The question addressed here is what strain along a shortest lattice vector under uniaxial stress gives Bi2Sb2Te5Se (single layer) a minimum direct gap of 1.020 eV, allowing a deviation of 0.009 eV. It is answered by calculations with RPBE in PySCF 2.15.1. The geometries were taken from an earlier relaxation performed with PBEsol. Calculations are available only at 0, +0.75, +1.5 and +3 %.

The first run, at +1.5 %, gives 0.973 eV. The value is too low. To establish which way to move, a further run is made at 0 %, with the result 1.056 eV. The last two runs, joined by a straight line, point to approximately +0.65 %. At +0.75 %, the closest available setting, the value is 1.016 eV. This result is close enough to the target, within the stated tolerance, and the search ends at this point.